## Setting thickness of a film with (110) faces for a target mean nearest-neighbour distance in MgSiAs2 (I-42d)

This entry seeks the thickness of a film with (110) faces at which MgSiAs2 (I-42d) has a mean nearest-neighbour distance of 2.3595 Å. A deviation of 0.0030 Å is accepted. The runs use PBE in GPAW 26.7.0. Only the settings 4.2, 6.3, 8.4 and 10.5 Å are available for runs.

At 6.3 Å the result is 2.4070 Å. The target is lower. With one run only, the way to go is unclear. The next run is at 8.4 Å. It gives 2.4074 Å. The step led away from the target. The next run is at 4.2 Å. It gives 2.3599 Å. The tolerance is met. The search is complete after three runs.